At which pressure does the volume per atom of HfSiC2 (R3m) reach 12.64 Å³, within 0.03 Å³? We answer this with calculations using PET-OMat-S+D3(BJ) in UPET. The available settings are 0, 3, 6 and 9 GPa. Values between them cannot be run.

Run 1 is at 0 GPa and gives 13.05 Å³.

At this point the result is too high. It is known that pressure lowers the volume per atom. Applying this, the next setting is 6 GPa, and the run gives 12.62 Å³. The result meets the target of 12.64 Å³ within the tolerance. The search stops here.